We are looking for a crystal among 8 point defects in crystals that contain strontium whose defect formation energy is 1.41 eV, give or take 0.20 eV. Each candidate is calculated separately with PBE in GPAW.

From earlier calculations we already know the outward shift of the neighbours of every candidate. The values are collected here:

```
candidate  crystal structure                                     defect  mean outward shift of neighbours (Å)
Sr2ZrSnO6               I4/m               Sr vacancy, cell of 29 atoms                                  0.13
BaSr3F8                Pm-3m                F vacancy, cell of 23 atoms                                  0.00
SrI2                    Pnma  I vacancy (3-fold site), cell of 23 atoms                                 -0.07
SrCaBr4                 R-3m               Ca vacancy, cell of 23 atoms                                  0.13
SrGa2H2                P-3m1               Sr vacancy, cell of 29 atoms                                  0.06
SrCaGe                  Pnma               Ca vacancy, cell of 23 atoms                                  0.12
SrC2                  I4/mmm                C vacancy, cell of 23 atoms                                 -0.33
SrGe2              CdI2 type               Sr vacancy, cell of 26 atoms                                 -0.02
```

We can use a trend from earlier results here. For point defects in crystals that contain strontium, those with a larger outward shift of the neighbours mostly also have a higher defect formation energy.

1. First we calculate the Ca vacancy in SrCaBr4 and get 7.58 eV.
2. Too high. We pick the I vacancy in SrI2, whose outward shift of the neighbours is smaller at -0.07 Å, and obtain 0.77 eV.
3. A straight line through the last two results puts the target at an outward shift of the neighbours of about -0.05 Å. Among the remaining candidates, the Sr vacancy in SrGe2 comes nearest (-0.02 Å), and it gives 2.51 eV.

After three runs, the search ends without a match. Going by the results so far and the rule we used to choose candidates, the crystal we want should have an outward shift of the neighbours between -0.07 Å and -0.02 Å, but none of the untried candidates falls in that range. The closest result was the one for the I vacancy in SrI2, at 0.77 eV.